## Biaxial strain in the (001) plane and the Fermi velocity of Ni2SiGe (Pmm2)

The biaxial strain in the (001) plane is varied until the calculated Fermi velocity of Ni2SiGe (Pmm2) comes within 0.010 ×10⁵ m/s of 5.969 ×10⁵ m/s. All runs use WC in GPAW. Structural relaxation preceded these calculations and was performed with PBEsol. Runs are restricted to the settings -1, 0, +1 and +2 %.

The first run, at 0 %, gives 5.868 ×10⁵ m/s. With the value too low and the trend unknown, the next run is placed at -1 %, giving 5.963 ×10⁵ m/s. This result lies within the tolerance, and the search ended.